Tuning the lattice thermal conductivity at 300 K of KLaS2 (R-3m) by pressure

This entry determines, by PET-OMat-S calculations in UPET 0.3.1, the pressure at which KLaS2 (R-3m) attains a lattice thermal conductivity at 300 K of 5.19 W/(m K) within 0.20 W/(m K). Only the settings 0, 1.5, 3 and 4.5 GPa are open to calculation.

At 0 GPa the result is 3.05 W/(m K). The first run used a setting at one end of the available range, and its result was too low. Only the settings on one side of it are left, so I run 1.5 GPa next. It gives 4.03 W/(m K). Drawing a straight line through the two latest results, I expect the target at roughly 3.3 GPa. The nearest setting I can use is 3 GPa. It gives 5.10 W/(m K). The result falls inside the tolerance, and I stop the search at this point.